The question addressed is which of 12 crystals of space group Pnma that contain sulfur has a band gap of 0.80 eV, within 0.20 eV. The band gap is calculated one candidate at a time with PBE in Quantum ESPRESSO. Values of formation energy from earlier calculations are given below for each candidate.

\begin{tabular}{lr}
\hline
candidate & formation energy (eV/atom) \\
\hline
HfSO5 & -2.2406 \\
ZrSO5 & -2.2333 \\
Sc2PbS4 & -1.5383 \\
CuSbS2 & -0.2492 \\
PbSnS3 & -0.4421 \\
NiS2 & -0.2108 \\
AgBiS & -0.0635 \\
TiSO5 & -2.0417 \\
VSO5 & -1.7246 \\
TaTlS3 & -0.8092 \\
CuAsS & -0.1742 \\
CaZrS3 & -1.7779 \\
\hline
\end{tabular}

Among crystals of space group Pnma that contain sulfur, a higher formation energy has mostly been found together with a smaller band gap in earlier results. The choice of the next candidate is guided by this.

A first calculation was made for NiS2, giving 0.00 eV.

To bring the result up, a candidate with a lower formation energy is needed. The next calculation is for TaTlS3, with a formation energy of -0.8092 eV/atom, and gives 0.63 eV.

With this result, the crystal sought is identified, and the search is stopped.